Goal for PdTe2 (Pa-3): find the share of Te replaced by S that gives a density of 5.55 g/cm³, to within 0.07 g/cm³. Runs are done in CP2K 2026.2 at the PBE level. Calculations are limited to 0, 12.5, 62.5, 87.5 and 100 %.

The first setting tried is 0 %, which gives 7.79 g/cm³. First run used the outermost setting, and the value was too high. That leaves settings on one side only. Next: 62.5 %, which gives 6.54 g/cm³.

Continuing past the last setting, 87.5 % is tried and yields 5.69 g/cm³. The last step went the right way but not far enough. Further on, at 100 %, the value is 5.32 g/cm³. Search ends without a match. 87.5 % and 100 % are adjacent settings, and 5.55 g/cm³ falls between their results. Neither is within the tolerance. The nearer one is 87.5 %, with 5.69 g/cm³. Linear interpolation puts the target at about 92 %.